At which pressure does the lattice parameter b of Si2GeN4 (Pm) reach 2.9486 Å, within 0.0040 Å? We answer this with PBE calculations in the unnamed plane-wave code. The workflow accepts only 0, 5, 10 and 20 GPa as settings, so the answer has to come from this list.

The first run, at 5 GPa, gives 2.9670 Å. So far the result is too high. We know that pressure usually shortens the lattice parameters, so the next run uses 20 GPa and gives 2.9154 Å. From the last two runs, a linear estimate gives about 10.3 GPa. The nearest setting we can use is 10 GPa, and it gives 2.9484 Å. The result falls within the tolerance, and we stop after three runs.

Here are all of these runs in one table, in the order we ran them.

| pressure (GPa) | b (Å) |
|---|---|
| 5 | 2.9670 |
| 20 | 2.9154 |
| 10 | 2.9484 |